Using Quantum ESPRESSO with PBE, runs at several settings were made to find the thickness of a film with (010) faces at which the electron affinity of MgSiN2 (Pna2_1) is 2.47 eV, within 0.01 eV. Only the settings 6.5, 9.7, 13 and 16.2 Å were available for the runs.

At 9.7 Å, the first calculation gives 2.59 eV. Since the value is too high and a single run cannot tell which direction to move in, a second run at 13 Å was needed, and it gives 2.51 eV. The last step went in the right direction but not far enough, so the next run was made further on at 16.2 Å, which gives 2.47 eV. This meets the target of 2.47 eV within the tolerance, which brought the search to an end.